## The shear strain between [001] and [100] needed for a given mean nearest-neighbour distance of GeO2 (rutile)

The aim is to find the shear strain between [001] and [100] that brings the mean nearest-neighbour distance of GeO2 (rutile) to 1.860 Å, to within 0.001 Å. Each run is a calculation with r2SCAN in the unnamed plane-wave code. Calculations are available only at 0, +1.8, +3.6 and +5.4 %.

At 0 %, the first calculation gives 1.877 Å. The search began at the end of the range of settings, where the result came out too high. This leaves settings on one side only. With +1.8 % the calculation gives 1.868 Å. A linear estimate from the two latest runs gives about +3.4 %. Running at +3.6 %, the closest available setting, yields 1.859 Å. Since the value is now within the tolerance, no further runs are needed. The search took three runs in all.